The task is to find, among 10 crystals of space group P3m1 that contain nitrogen, a crystal with a formation energy of -0.1949 eV/atom give or take 0.0300 eV/atom. We work through the candidates one by one, using PBE+D3(BJ) in CP2K. Here are the values of volume per atom for the candidates, known from earlier calculations.

```
candidate   volume per atom (Å³)
AlIn3N4                    14.55
AlIn2SbN2                  18.21
AlGa3As2N2                 16.58
AlInSbN                    21.69
Al3InN4                    11.69
Al2GaAsN2                  13.74
ZnCdNCl                    19.97
GaInSbN                    22.03
ZnPbNCl                    23.06
InBSbN                     17.49
```

When choosing among crystals of space group P3m1 that contain nitrogen, it helps that a larger volume per atom has mostly gone with a higher formation energy in earlier results for such crystals. We let this guide the search.

The first candidate is AlIn3N4, and its formation energy comes out at -0.2872 eV/atom.

The value lies below the target, so we turn to AlGa3As2N2, whose volume per atom of 16.58 Å³ is larger. It comes out at -0.2073 eV/atom.

This crystal matches the target of -0.1949 eV/atom, so the search ends after two runs.